Searching crystals of space group Cm for a chosen band gap

Our task is to find a crystal. It should have a band gap of 1.214 eV, within 0.050 eV. The candidates are 11 crystals of space group Cm, and we calculate them one by one with PBE in GPAW. Before we start, let us look at what is known. Earlier calculations provide the formation energy of each candidate. The table lists them.

| candidate | formation energy (eV/atom) |
|---|---|
| ZnAl3Ga4 | 0.068 |
| In4AuSb5 | -0.058 |
| Zn4SeS3 | -0.789 |
| Nb3As3I2Br | -0.296 |
| Al3In3Sb4As2 | -0.164 |
| Zn2Cd3TeSe4 | -0.609 |
| Ca4LiGaAs4 | -0.995 |
| MgSn3O4 | -1.531 |
| RbNaAu6S4 | -0.271 |
| ZnCd3S4 | -0.686 |
| Si4C | 0.143 |

Earlier work on crystals of space group Cm gives us a hint. If the formation energy is higher, the band gap is mostly smaller. We follow this hint when choosing.

1. First we calculate Ca4LiGaAs4. The result is 0.249 eV.
2. The value lies below the target. The next candidate should have a lower formation energy. MgSn3O4 has -1.531 eV/atom, and it gives 1.233 eV.

This crystal fits. The search is over.